The aim is to find the share of Se replaced by S at which AlGaIn2Se6 (R3) has a lattice parameter c of 18.0224 Å (within 0.0500 Å), using PET-OMat-S calculations carried out with UPET 0.3.1. Only the settings 0, 33.3, 50, 83.3 and 100 % were accessible in the calculations.

A value of 17.3360 Å is obtained in the first run, at 100 %. At the outermost setting the value already fell short of the target, which leaves settings on one side only. Of these, 83.3 % is run next, with a result of 17.5159 Å. The linear estimate based on the last two runs is about 36 %. Running at the nearest available setting, 33.3 %, yields 18.0289 Å. Since this is within the tolerance, no further runs are needed, and the search is complete after three runs.